For TaC (rock salt), the strain along [111] under uniaxial stress giving a mean nearest-neighbour distance of 2.2028 Å, with a tolerance of 0.0007 Å, was searched for. The calculations were carried out at the LDA level using the unnamed code. Runs are available at -1.5, 0, +1.5 and +3 % only.

Initially, 0 % was used, and 2.2070 Å was obtained.

So far the result is too high. It is known that stretching a crystal usually moves its atoms apart. Accordingly, −1.5 % is chosen as the next setting, and 2.2026 Å is obtained.

The target of 2.2028 Å is thus met within the tolerance, and the search is ended after two runs.